**The work function of films with (110) faces and a search for a chosen value**

This search asks which of 12 films with (110) faces reaches a work function of 3.45 eV, within 0.08 eV. We use PBEsol in VASP and calculate one candidate at a time.

We begin with what earlier calculations tell us: the mean nearest-neighbour distance of every candidate, shown in the table below.

```
candidate     crystal structure    film  mean nearest-neighbour distance (Å)
FeNi2Pt(110)               Pmmm   4.2 Å                               2.4371
BP(110)             zinc blende   4.8 Å                               1.9214
TiTaSi4(110)               F222   8.3 Å                               2.5067
TiWSi4(110)                F222   8.1 Å                               2.4763
Fe2PdPt(110)               Pmmm   4.3 Å                               2.5031
MgCdAg2(110)            Heusler   9.3 Å                               2.8352
Nb2PtRu(110)             P4/mmm   6.0 Å                               2.6571
Nb(110)                     bcc   9.2 Å                               2.7435
MoB(110)               I4_1/amd   6.6 Å                               1.9990
LiZn(110)             CsCl type   8.6 Å                               2.6130
AlGaNi2(110)            Heusler   6.1 Å                               2.4365
LaSe(110)             rock salt  10.6 Å                               2.9529
```

Earlier results for films with (110) faces show that those with a larger mean nearest-neighbour distance mostly have a smaller work function. We used this to guide our choice of candidates.

We start with Nb(110). Its work function is 4.62 eV. Since we are above the target, we look for a larger mean nearest-neighbour distance. For LaSe(110) it is 2.9529 Å, and the result is 2.47 eV. A straight line through the last two results puts the target at a mean nearest-neighbour distance of about 2.8575 Å. Of the candidates left, MgCdAg2(110) comes nearest, with 2.8352 Å, and it gives 4.28 eV. After three runs, the search ends without a match. The results so far and the rule that guided the search indicate that the crystal we want should have a mean nearest-neighbour distance between 2.8352 Å and 2.9529 Å. None of the candidates left untried falls in that range, however. The closest result came from MgCdAg2(110), at 4.28 eV.